**Which pressure yields the wanted lattice parameter a for SrZn2Sb2 (P-3m1)**

The lattice parameter a of SrZn2Sb2 (P-3m1) should come to 4.391 Å, within 0.005 Å. The pressure that achieves this is sought with PBEsol in VASP 6.6.1. At 0, 1, 2 and 4 GPa a run is possible, and at no other setting.

Run one: 0 GPa, giving 4.481 Å. The value so far is too high. Since pressure usually shortens the lattice parameters, the next setting is 2 GPa. It gives 4.432 Å. The last two results, joined by a straight line, point to about 3.7 GPa. At 4 GPa, the closest setting, the value is 4.389 Å. Here the search ends, since the result is within the tolerance.